Calculations with PBE in VASP 6.6.1 are used to identify which of 17 crystals of space group R3m has a volume per atom of 15.77 Å³, within 0.90 Å³. The candidates are treated one at a time.

Prior to the search, the mean atomic mass of each candidate is known. These values are given below.

| candidate | mean atomic mass (u) |
|---|---|
| InGaZnO4 | 44.85 |
| CdTeSe3 | 95.38 |
| GeSe5 | 77.91 |
| SbSe | 100.37 |
| LuF4 | 50.19 |
| ZnCd3Se3S | 83.95 |
| NbWS4 | 67.50 |
| Mg5Te3 | 63.04 |
| PbF2 | 81.73 |
| MgGeSb2 | 85.11 |
| Li3GeN | 21.49 |
| GaAsSe3 | 76.31 |
| B3C2 | 11.29 |
| RbLaSn3 | 116.10 |
| Sb2As | 106.15 |
| Mg2Cd3Te5 | 102.38 |
| Li4Si | 11.17 |

The choice is guided by earlier results for crystals of space group R3m, in which those with a higher mean atomic mass mostly also have a larger volume per atom. For B3C2, the first candidate, the calculated volume per atom is 7.45 Å³. The result lies below the target. Moving to a higher mean atomic mass, the next candidate is LuF4, at 50.19 u, and it gives 15.50 Å³. The search is complete, since this crystal meets the target, 15.77 Å³.